The aim here is to find the biaxial strain in the (001) plane at which the Fermi velocity of ReW3 (P2/m) reaches 6.058 ×10⁵ m/s, within 0.010 ×10⁵ m/s. This is done with calculations using PBE in the unnamed code. Only a fixed set of settings is available for the runs, namely -1, 0, +1 and +2 %.

The value at 0 %, the first setting tried, is 5.969 ×10⁵ m/s. This is lower than the target. To see which direction helps, a second run is made at −1 %, with a result of 6.052 ×10⁵ m/s. This meets the target of 6.058 ×10⁵ m/s within the tolerance, and the search ends.